# Locating the biaxial strain in the (001) plane at which MgSiN2 (Pna2_1) reached the desired band gap

The search concerned MgSiN2 (Pna2_1): at which biaxial strain in the (001) plane would its band gap be 5.330 eV, within 0.020 eV? It was carried out with mBJ in VASP 6.6.1. The crystal structures had been relaxed beforehand with PBE. No settings other than -0.8, 0, +0.8 and +1.6 % could be used for the runs.

The search began at +1.6 %, where the value came out at 5.088 eV. The opening run sat at the limit of the available settings and fell short of the target. With every remaining setting lying on one side, 0 % followed and gave 5.341 eV. The result was therefore close enough to the target of 5.330 eV, and no further runs were made. By interpolation between the runs, exactly 5.330 eV corresponded to about +0.070 %.